In this example we ask which of 13 crystals of two elements has a Young's modulus of 150.49 GPa, within 10.00 GPa. The Young's modulus is calculated for one candidate at a time, using MS2 in GPAW 26.7.0. The following table gives the mean nearest-neighbour distance for every candidate. These values were obtained in earlier calculations.

```
candidate     structure  mean nearest-neighbour distance (Å)
NiO           rock salt                                2.094
Mg2Sn      antifluorite                                2.928
InAs        zinc blende                                2.635
PbSe          rock salt                                3.061
BAs            wurtzite                                2.062
CdSe           wurtzite                                2.644
ZnO           rock salt                                2.136
InP         zinc blende                                2.553
SiGe           wurtzite                                2.400
Mg2Ge      antifluorite                                2.759
BP             wurtzite                                1.955
TaC           rock salt                                2.224
CdTe           wurtzite                                2.810
```

Among crystals of two elements, a larger mean nearest-neighbour distance has mostly gone together with a lower Young's modulus in earlier results. This helps us decide which candidate to try next.

To begin with, we calculate TaC and find a Young's modulus of 568.40 GPa.

Because this is too high, the next run is for PbSe, a crystal with a larger mean nearest-neighbour distance (3.061 Å). It yields 74.75 GPa.

Assuming a straight line through the two most recent points, the target should correspond to a mean nearest-neighbour distance of about 2.933 Å. We therefore calculate Mg2Sn, whose mean nearest-neighbour distance of 2.928 Å is closest, and obtain 66.31 GPa.

This is a step in the wrong direction, although the rule of thumb suggested otherwise. The mean nearest-neighbour distance is clearly not all that counts, as the case of Mg2Sn shows. We are below the target, so we look for a smaller mean nearest-neighbour distance. The choice falls on CdTe, with 2.810 Å, which gives 37.17 GPa.

Against our expectation, CdTe takes us further from the target. Evidently the mean nearest-neighbour distance does not determine the result on its own. We are below the target, so we look for a smaller mean nearest-neighbour distance. The choice falls on InP, with 2.553 Å, which gives 86.40 GPa.

Since the value is too low, the next candidate should have a smaller mean nearest-neighbour distance. We take SiGe (2.400 Å) and find 152.09 GPa.

Its value matches the target of 150.49 GPa within the tolerance, so this crystal is the one we sought.